For TaNbC2 (R-3m), the mean nearest-neighbour distance depends on the biaxial strain in the (0001) plane. Runs with LDA in VASP 6.6.1 are used to find where it equals 2.2227 Å, within 0.0010 Å. Only the settings 0, +0.75, +1.5 and +2.25 % can be computed.

The search starts at 0 %, where the value is 2.2095 Å. The current value is too low. Since stretching a crystal usually moves its atoms apart, the setting should move accordingly. The next run uses +1.5 %. Its value is 2.2233 Å. The tolerance is satisfied. The search therefore ends.